**Adjusting biaxial strain in the (001) plane to set the band gap of Ga2In2AsP3 (Pm)**

The question is at which biaxial strain in the (001) plane the band gap of Ga2In2AsP3 (Pm) equals 0.69 eV, to within 0.01 eV. It is answered by r2SCAN calculations carried out in VASP. Runs are available only at the following settings: -0.75, 0, +0.75 and +1.5 %.

Run 1, at 0 %: 0.65 eV. Since the value falls short of the target and a single point gives no slope, a run at +0.75 % follows. Result: 0.61 eV. A straight line through the last two runs reaches the target at about -0.75 %. The nearest available setting is -0.75 %, which gives 0.69 eV. The search is terminated: the tolerance is satisfied after three runs.